We look for a band gap of 1.951 eV, within 0.200 eV, among 10 crystals of three elements, calculating one candidate at a time with DD-PBE0 in VASP 6.6.1. The structures used here come from an earlier relaxation with HSE06+D3, a different method. For guidance we use the mean atomic mass, which is known for all candidates:

```
candidate,structure,mean atomic mass (u)
H4C8N,P-1,8.78
GaHgCl4,P-1,68.69
ScSiTe3,P-31m,91.17
ScSiS3,P-31m,33.84
TeCO,R3m,51.87
Bi2S2O,P4/nmm,99.62
CSO,R3m,20.02
ScSiSe3,P-31m,61.99
FeC5O5,C2/c,17.81
SeCO,R3m,35.66
```

Earlier results for crystals of three elements show that those with a higher mean atomic mass mostly have a smaller band gap. We use this to guide the choice. We start with ScSiTe3. Its band gap comes out as 1.085 eV. This lies below the target. A crystal with a lower mean atomic mass comes next, namely ScSiSe3 (61.99 u), and the result is 1.967 eV. This is the crystal we were looking for.